**Finding the strain along [1-100] under uniaxial stress that gives SnSe2 (CdI2 type) the wanted minimum direct gap**

We want to find the strain along [1-100] under uniaxial stress at which SnSe2 (CdI2 type) has a minimum direct gap of 0.90 eV, within 0.02 eV. The runs are done with revTPSS in VASP. Keep in mind that the geometries come from a PBE+D3(BJ) relaxation carried out beforehand. Keep in mind that calculations are available only at -2, -1, 0, +1 and +2 %, so the answer has to be one of these settings.

The first run, at -1 %, gives 1.00 eV. This is too high, and one run does not tell us which way to go. A second run at +1 % gives 0.80 eV. A straight line through the last two runs reaches the target at about 0.0 %. The nearest available setting is 0 %, which gives 0.90 eV. The result lies within the tolerance, and we are done.